Which of the crystals that contain calcium has the wanted extinction coefficient at 193 nm

To find a crystal with an extinction coefficient at 193 nm of 1.490, within 0.040, among 10 crystals that contain calcium, we calculate the extinction coefficient at 193 nm of the candidates one by one, with HSE06 in VASP.

For each candidate the band gap is known from earlier calculations, and the values are as follows.

```
candidate,structure,band gap (eV)
CaH2,fluorite,1.1
CaHF,P4/nmm,3.8
CaF2,fluorite,9.3
CaHF,P-43m,5.0
Ca4H7F,P-43m,2.2
Ca2GeO4,I4/mmm,5.1
CaAg2S2,P-3m1,1.9
CaHF,P4_222,4.6
CaHF,half-Heusler,6.2
Ca4H3F5,P-43m,6.4
```

Among crystals that contain calcium, a larger band gap has mostly gone with a lower extinction coefficient at 193 nm in earlier results. We use this to decide which candidate to try. We start with Ca2GeO4, which gives 0.129. We are below the target, so we move to a smaller band gap and take CaAg2S2 (1.9 eV). The result is 1.499. This is the crystal we were looking for, and the search ends here.